The task is to determine the strain along [100] under uniaxial stress at which the transverse strain of CoNi3Si8 (R-3m) reaches -0.34 %, within 0.06 %. This is addressed by calculations with LDA in VASP. Only the following settings can be evaluated: -2, -1, +1 and +2 %.

An initial run is made at +2 % and gives -0.63 %. The value so far is too low. Since a crystal that is stretched in one direction usually shrinks across it, the next run uses -1 %, which gives 0.33 %. A linear estimate from the last two runs places the target near +1.1 %. The run is therefore made at +1 %, the closest available setting, and gives -0.33 %. This satisfies the tolerance, and the search is concluded.